This search asks which of 10 crystals of space group P6_3mc that contain oxygen has a maximum zone-centre phonon frequency without LO shift of 729.1 cm⁻¹, within 20.0 cm⁻¹. We calculate the maximum zone-centre phonon frequency without LO shift with PBEsol in the unnamed code, one candidate at a time.

Earlier calculations give the mean nearest-neighbour distance of each candidate, listed below.

```
candidate	mean nearest-neighbour distance (Å)
CaAlAsO	2.0754
YScCO	2.1501
CaGaAsO	2.1244
CuCNO	1.3474
CaInAsO	2.2871
Mg2Ni3O8	1.8776
SrNiO3	2.0076
YInCO	2.2150
Zn2GeO3	1.9904
TiGeO4	1.7486
```

Earlier results for crystals of space group P6_3mc that contain oxygen show that those with a larger mean nearest-neighbour distance mostly have a lower maximum zone-centre phonon frequency without LO shift. This guides the choice among the candidates. We start with Zn2GeO3, whose maximum zone-centre phonon frequency without LO shift comes out as 497.6 cm⁻¹. Too low, so we choose Mg2Ni3O8, whose mean nearest-neighbour distance is smaller at 1.8776 Å. Its result is 725.9 cm⁻¹. With this result inside the tolerance, the search is complete.